The minimum direct gap of crystals of space group R3m that contain hydrogen compared with a target value

Among 13 crystals of space group R3m that contain hydrogen, the question is which has a minimum direct gap of 1.5 eV, within 0.1 eV. To answer it, candidates are calculated in turn with PBEsol in VASP.

The table below lists each candidate with its mean atomic mass, which is known in advance.

```
candidate  mean atomic mass (u)
YH3C3O6                   17.23
BaAsH                     71.09
InGe3H3O6                 33.21
LiInH2F2                  26.96
SrPH                      39.87
LuGe3H3O6                 37.84
ScGe3H3O6                 27.84
LaH3C3O6                  21.07
ScH3C3O6                  13.85
NaHO                      13.33
BaPH                      56.44
YGe3H3O6                  31.22
LiHO                       7.98
```

Earlier data on crystals of space group R3m that contain hydrogen show a tendency that helps here. Those with a higher mean atomic mass mostly have a smaller minimum direct gap, and the next candidate is chosen accordingly. First calculated is InGe3H3O6, and the result is 2.4 eV. Because this is too high, we try SrPH, which has a higher mean atomic mass (39.87 u), and obtain 1.5 eV. This crystal meets the target of 1.5 eV, and the search stops after two runs.